I tried to identify which of 12 crystals that contain sulfur has a band gap matching 2.5 eV within 0.1 eV. For this I ran GLLB-SC calculations in GPAW, one candidate at a time. The atomic positions and cell shapes come from a relaxation that I had done before with PBE+D3(BJ). I started from the known mean atomic mass of the candidates, listed below.

```
candidate	structure	mean atomic mass (u)
W4Se5S3	Cm	102.20
SnS2	CdI2 type	60.94
W3MoSe6S2	Pm	98.78
WMoS4	Pmma	68.01
Sb2S3	Pnma	67.94
WMoTe2S2	P3m1	99.85
Sb2SeSI2	Pmn2_1	101.39
Hf3Se2S4	P3m1	91.29
GaS	R-3m	50.89
GaInSeS	P3m1	73.89
WS2	P6_3/mmc	82.65
W2Se3S	P-6m2	106.11
```

My choice was guided by a trend in earlier results for crystals that contain sulfur: those with a higher mean atomic mass mostly have a smaller band gap.

The search started with WMoS4, whose band gap turned out to be 1.2 eV.

Because the result was too low, I looked for a lower mean atomic mass and chose GaS at 50.89 u. I got 2.5 eV.

I took this crystal as the answer, having made two runs.